The mean nearest-neighbour distance of Nb2AlCu (Pmmm) should reach 2.721 Å, within 0.004 Å. The biaxial strain in the (001) plane needed for this is found by WC calculations in GPAW 26.7.0. Only the settings -1, 0, +1 and +2 % are accessible to the calculations.

The first run, at -1 %, gives 2.745 Å. With the value of the first run too high at the extreme setting, the search can proceed in one direction only. It continues with +1 %, giving 2.696 Å. The last two runs, joined by a straight line, point to about 0.0 %. The nearest setting, 0 %, gives 2.719 Å. This satisfies the target within tolerance, and the search ends.